# CdRh2Pb3 (Fmm2): share of Pb replaced by Ge needed for a given lattice parameter a

Goal: find the share of Pb replaced by Ge at which the lattice parameter a of CdRh2Pb3 (Fmm2) reaches 5.59 Å, within 0.01 Å. Calculated with PBE in Quantum ESPRESSO. We can compute at 0, 33.3, 66.7 and 100 % and at no other settings.

At 33.3 % the value is 5.81 Å. Value too high so far. Direction unknown, so tried 66.7 %. Got 5.68 Å. From a straight line through the last two results: about 90 %. Nearest setting, 100 %, gives 5.59 Å. This is within the tolerance of the target. The search ends.